For BaB6 (Pm-3m), the biaxial strain in the (111) plane is to be found at which the volume per atom comes to 11.0 Å³, with a tolerance of 0.1 Å³. The runs are done with AM05 in VASP. Runs can be performed at the following settings only: -1.5, 0, +1.5 and +3 %.

The first run is made at +1.5 %, and 11.2 Å³ is obtained. Because stretching a crystal usually gives it more volume, a value that is too high indicates on which side the next setting should lie. The setting -1.5 % was taken and yielded 10.7 Å³. The last two runs are joined by a straight line, which meets the target at about +0.3 %. The nearest setting, 0 %, gives 10.9 Å³. With this, the target of 11.0 Å³ is met within the tolerance, and the search is ended.